### Screening crystals that contain boron by minimum direct gap

Task: find, among 11 crystals that contain boron, a crystal whose minimum direct gap is 2.422 eV (tolerance 0.200 eV). Method: PBE, program: FLEUR MaX-R8.1, one candidate per run. The structures used here are those relaxed with PBEsol.

For each candidate, the mean atomic mass is already available:

```
candidate           mean atomic mass (u)
ScB3N4 (P3m1)                         17
BN (zinc blende)                      12
Al5BN6 (R3)                           19
BAs (wurtzite)                        43
AlBAs2 (R3m)                          47
AlB3N4 (P-43m)                        14
Ga2InB2As5 (I-4m2)                    65
B3AsN2 (I-4m2)                        23
B6P (R-3m)                            14
B4C3 (R-3m)                           11
B2SbAs (P-4m2)                        55
```

For crystals that contain boron, earlier results indicate that the minimum direct gap is mostly smaller where the mean atomic mass is higher. The choice of candidates follows this trend.

The search begins with Ga2InB2As5, which gives 0.257 eV. Since the value is below the target, we move to a lower mean atomic mass and take AlBAs2, whose mean atomic mass is 47 u. The result is 0.542 eV. The last result is too low, so the next candidate has a lower mean atomic mass: B3AsN2, with 23 u. It gives 0.984 eV. The value is below the target. The next candidate, B4C3, has a lower mean atomic mass of 11 u and yields 2.250 eV. The tolerance is met, and the search ends with this crystal.